# SnPbO2 (single layer): biaxial strain in its plane required for a target film height

The aim is the biaxial strain in its plane that brings the film height of SnPbO2 (single layer) to 2.345 Å, within 0.006 Å. Calculations with PBE in CP2K answer this. Calculations are available only at 0, +1, +2 and +4 %.

We start at 0 %, which gives 2.377 Å. The first run, at the limit of the available settings, gave too high a value. Only the settings on one side are left, and +1 % is tried next: 2.349 Å. This lies within tolerance, so the search stops after two runs.